Here we search 11 crystals of three elements for a transverse speed of sound of 3.07 km/s. The tolerance is 0.09 km/s. We calculate one candidate after the other with PBE in VASP 6.6.1. The table below lists the mean nearest-neighbour distance for every candidate, taken from earlier calculations.

```
candidate                  mean nearest-neighbour distance (Å)
K5Ca2P3 (I4/mmm)                                          3.24
CsRbH2 (R-3m)                                             3.09
ZnSiCl6 (R-3)                                             2.28
Al5InP6 (P31m)                                            2.39
NbSiC2 (P-4m2)                                            1.97
GaAl3N4 (P-43m)                                           1.91
Mg3SnSe4 (Pm-3m)                                          2.84
MgHgSe2 (P-4m2)                                           2.63
MgSnN2 (I-42d)                                            2.10
NiCuTe2 (P-3m1)                                           2.68
KHgCl3 (cubic perovskite)                                 2.89
```

Earlier results for crystals of three elements show that those with a larger mean nearest-neighbour distance mostly have a lower transverse speed of sound. We use this to guide the choice.

Our first calculation is for ZnSiCl6. It gives 2.27 km/s.

That is too low. So next we pick a crystal with a smaller mean nearest-neighbour distance: NbSiC2, at 1.97 Å. It gives 3.12 km/s.

It meets the target within the tolerance. We have found our crystal.